# Which of the crystals of space group Imm2 that contain phosphorus has the wanted longitudinal speed of sound

Which of 8 crystals of space group Imm2 that contain phosphorus has a longitudinal speed of sound of 3.965 km/s, within 0.200 km/s? The longitudinal speed of sound is calculated for one candidate at a time, with PBE in GPAW. Table of mean nearest-neighbour distances, one per candidate, from earlier calculations:

<table>
<tr><th>candidate</th><th>mean nearest-neighbour distance (Å)</th></tr>
<tr><td>In2BAsP2</td><td>2.2104</td></tr>
<tr><td>In3SbAsP</td><td>2.6743</td></tr>
<tr><td>In3AsP2</td><td>2.5896</td></tr>
<tr><td>B3P2N</td><td>1.7264</td></tr>
<tr><td>Al3As2P</td><td>2.4213</td></tr>
<tr><td>TaNbP2</td><td>2.5371</td></tr>
<tr><td>Al3AsP2</td><td>2.4004</td></tr>
<tr><td>B3SbP2</td><td>2.0074</td></tr>
</table>

For crystals of space group Imm2 that contain phosphorus, earlier results link mean nearest-neighbour distance and longitudinal speed of sound. A larger mean nearest-neighbour distance mostly means a lower longitudinal speed of sound. The next candidate is chosen on that basis.

1. First: In3AsP2. Result: 4.440 km/s.
2. The result is above the target. In3SbAsP has a larger mean nearest-neighbour distance (2.6743 Å) and is tried next. It gives 3.899 km/s.

This crystal fits. The search is complete after two runs.